The strain along [010] under uniaxial stress that gives GeSnTeS (Cm) a chosen volume per atom

At what strain along [010] under uniaxial stress does the volume per atom of GeSnTeS (Cm) come to 27.11 Å³, within a tolerance of 0.01 Å³? Calculations with PBE in VASP 6.6.1 are used to find out. Calculations for this entry are available only at -3, -2, -1 and 0 %.

The search begins at 0 %, where the result is 27.21 Å³. Given that stretching a crystal usually gives it more volume, a result that is too high calls for a move toward -2 %. The run there gives 27.03 Å³. A straight line through the last two runs reaches the target at about -1.1 %. The nearest available setting is -1 %, which gives 27.11 Å³. The search ends here, since 27.11 Å³ at -1 % is within the tolerance. It took three runs.